Task: which of 8 films with (0001) faces has an electron affinity of 4.441 eV, within 0.050 eV? We calculate the electron affinity with revTPSS in VASP 6.6.1, one candidate at a time. Before these calculations, the structures were relaxed with a different method, PBEsol. We already know the band gap of every candidate from earlier calculations:

```
candidate         crystal structure                    film  band gap (eV)
SrCd2As2(0001)                P-3m1                  22.0 Å          0.398
SiO2(0001)                   P3_121                   9.1 Å          3.958
Na3Sb(0001)                P6_3/mmc                  14.2 Å          0.744
GeO2(0001)                   P3_121                   9.5 Å          3.811
Si15Sb2N18(0001)                  –  7 Å, Sb at the surface          1.611
Si3N4(0001)                       –   7 Å, N at the surface          2.070
MgSnO3(0001)                    R-3                  18.8 Å          2.995
Si5Se2O8(0001)                    –  9 Å, Se at the surface          2.681
```

We use a trend from earlier results. In films with (0001) faces, a larger band gap usually comes with a larger electron affinity. Candidate 1 is MgSnO3(0001). We get an electron affinity of 3.146 eV. The result is too low. Next comes a crystal with a larger band gap. We take SiO2(0001) (3.958 eV) and get 4.446 eV. The search ends here, after two runs. This is the crystal we looked for.